We vary the biaxial strain in the (001) plane for HfNb3O8 (Immm). The goal is a density of 6.80 g/cm³, within 0.01 g/cm³. The calculations use MACE-MPA-0 in MACE 0.3.16. Settings in between cannot be run. The allowed settings are -3, -2, -1 and 0 %.

The first setting tried is 0 %. It yields 6.53 g/cm³. So far the result is too low. Since stretching a crystal usually lowers its density, we move to -1 %. The result is 6.61 g/cm³.

By a straight line through the last two points, the target lies at about -3.4 %. We run at -3 %, the nearest setting. This gives 6.80 g/cm³. The value lies within the tolerance. We stop after three runs.